The aim was to find which of 10 crystals of the Cu3Au type that contain platinum had an elastic constant C44 of 52.2 GPa, within 3.0 GPa. The elastic constant C44 was calculated with PET-OMat-S in UPET 0.3.1, one candidate at a time. Before the search, the mean nearest-neighbour distance of each candidate was known from earlier calculations. The values were these.

| candidate | mean nearest-neighbour distance (Å) |
|---|---|
| Ag3Pt | 2.888 |
| Ni3Pt | 2.578 |
| Pt3Pb | 2.919 |
| Fe3Pt | 2.643 |
| AuPt3 | 2.836 |
| NiPt3 | 2.738 |
| Co3Pt | 2.582 |
| AgPt3 | 2.827 |
| Cu3Pt | 2.628 |
| CuPt3 | 2.751 |

Earlier results for crystals of the Cu3Au type that contain platinum had shown that those with a larger mean nearest-neighbour distance mostly had a lower elastic constant C44. This guided the choice of candidates.

The first candidate, Ni3Pt, gave an elastic constant C44 of 118.5 GPa.

The result exceeded the target, and Ag3Pt, whose mean nearest-neighbour distance was 2.888 Å, was chosen for its larger mean nearest-neighbour distance. It gave 53.2 GPa.

This crystal was the one sought, and no further candidates were examined.